There are 8 crystals that contain selenium to choose from, and the one wanted has an effective electron mass of 0.110 mₑ, to within 0.002 mₑ. Its effective electron mass is found by calculations with PBEsol+D3 in GPAW 26.7.0, done for one candidate after another. A separate method, r2SCAN, was used to relax the crystal structures before these calculations were made.

The band gap of each candidate is already known from earlier calculations and is listed in the table below.

```
candidate	structure	band gap (eV)
MgZnCdTeSe2	Cmc2_1	1.010
Cd6TeSe4S	Cm	0.316
ZnCdSeS	P3m1	0.672
MgZn3Te2Se2	P3m1	0.404
Al2GaCd3As3Se3	Cm	0.727
AlAgSeS	I2_12_12_1	1.432
Cd3Se2S	Cmc2_1	0.581
BeCd4Te3Se2	Cm	0.543
```

Previous results for crystals that contain selenium indicate that the effective electron mass is mostly larger where the band gap is larger. This relation guided the search.

1. Starting with Al2GaCd3As3Se3, the effective electron mass comes out as 0.062 mₑ.
2. The result lies below the target, so MgZnCdTeSe2 is tried next, as its band gap is larger (1.010 eV). It gives 0.109 mₑ.

Since this lies within the tolerance, this crystal is the one being searched for.